We search 14 crystals that contain phosphorus for a density of 3.19 g/cm³, within 0.10 g/cm³. Each candidate is calculated in turn with PET-OMat-S+D3(BJ) in UPET 0.3.1. Known values of the mean atomic mass for all candidates:

```
candidate,mean atomic mass (u)
KZnP (P6_3/mmc),45.15
In4SbP3 (P-43m),84.25
Ga5InAs3P3 (P3m1),65.09
Na4HgP2 (R-3m),50.64
Zn4P2IBr (P3m1),66.28
Al2In4AsP5 (Pm),61.92
Ga4As3P (R3m),66.83
BaPb2P2 (P-3m1),122.74
GaBPN (P-6m2),31.38
Na3AlP2 (Ibam),26.32
In4SbAs2P (Pm),95.23
Ga7Sb3As3P (P1),79.22
Al6PN5 (P-6m2),21.91
GaIn2BP4 (Pm),54.26
```

For crystals that contain phosphorus, a higher mean atomic mass mostly goes with a higher density. The choice of candidate follows this.

We start with Na3AlP2, which gives 2.07 g/cm³. The value is below the target, so we pick a higher mean atomic mass. Na4HgP2 has 50.64 u and gives 3.35 g/cm³. A linear estimate from the last two results gives a mean atomic mass of about 47.60 u. The closest remaining candidate is KZnP (45.15 u), which gives 3.16 g/cm³. This meets the target of 3.19 g/cm³. The search ends here.